We now seek, among 11 crystals of space group Imm2, a crystal with a bulk modulus of 42.5 GPa, allowing 5.0 GPa. The bulk modulus is obtained with SevenNet-0 in SevenNet for one candidate after another.

The following table gives, for each candidate, the mean nearest-neighbour distance obtained in earlier calculations.

```
candidate   mean nearest-neighbour distance (Å)
YNbO4                                      1.97
Si4Ge5Sn                                   2.44
Cd2HgTe3                                   2.87
AlGa4PN4                                   2.01
Si4Ge3Sn3                                  2.49
Mg2Cu3O5                                   1.97
HfSiGePbO8                                 1.88
Al4BSb2As3                                 2.37
Cd2HgSe3                                   2.70
CoNiCu2                                    2.49
Ta3AsP2                                    2.53
```

Earlier results for crystals of space group Imm2 show that those with a larger mean nearest-neighbour distance mostly have a lower bulk modulus. This guides the choice of the next candidate.

First we calculate CoNiCu2, which gives 154.8 GPa.

Since the value is too high, the next candidate is Cd2HgTe3, with a larger mean nearest-neighbour distance of 2.87 Å. Its result is 34.2 GPa.

The result lies below the target. We therefore turn to a crystal with a smaller mean nearest-neighbour distance, namely Cd2HgSe3 (2.70 Å), and obtain 43.7 GPa.

With this, the crystal that matches the target of 42.5 GPa has been found.